Which of 10 crystals of space group R3c that contain oxygen has a lattice parameter a of 5.423 Å, within 0.020 Å? Candidates are run in turn with CHGNet 0.3.0 in the chgnet package. Candidates and their known mean atomic masses:

<table>
<tr><th>candidate</th><th>mean atomic mass (u)</th></tr>
<tr><td>TiFeO3</td><td>30.3</td></tr>
<tr><td>NaTaO3</td><td>50.4</td></tr>
<tr><td>LiTaO3</td><td>47.2</td></tr>
<tr><td>VMnO3</td><td>30.8</td></tr>
<tr><td>ScBiO3</td><td>60.4</td></tr>
<tr><td>VInO3</td><td>42.8</td></tr>
<tr><td>BiFeO3</td><td>62.6</td></tr>
<tr><td>LiNbO3</td><td>29.6</td></tr>
<tr><td>AlBiO3</td><td>56.8</td></tr>
<tr><td>LaBiO3</td><td>79.2</td></tr>
</table>

In earlier results for crystals of space group R3c that contain oxygen, mean atomic masses and lattice parameters a mostly moved in the same direction: a higher mean atomic mass, a larger lattice parameter a. This trend guides the selection here.

ScBiO3 is calculated first and gives 5.783 Å. This is too high, so a crystal with a lower mean atomic mass is next: VInO3, with 42.8 u. It gives 5.395 Å. By a linear estimate the target corresponds to a mean atomic mass of about 44.1 u. The nearest remaining candidate, LiTaO3 (47.2 u), gives 5.210 Å. The value for LiTaO3 went the wrong way, which shows that mean atomic mass is not all that counts. The search proceeds. Since the result is below target, AlBiO3 is chosen for its higher mean atomic mass of 56.8 u. It gives 5.430 Å. The search ends here with this crystal. Total: four runs.